The question was at which thickness of a film with (100) faces the mean nearest-neighbour distance of AlGa2N3 (Imm2) reaches 1.885 Å, within 0.001 Å. We answered it with SevenNet-l3i5 calculations in SevenNet. The possible settings were 4.7, 6.3, 7.9 and 9.5 Å, and runs were restricted to these.

Starting at 6.3 Å, we obtained 1.868 Å.

The value fell short of the target. To find the direction, we added a run at 7.9 Å and obtained 1.883 Å.

The step had been in the right direction but too small. A run further on, at 9.5 Å, gave 1.886 Å.

This was within the tolerance, so the search ended after three runs.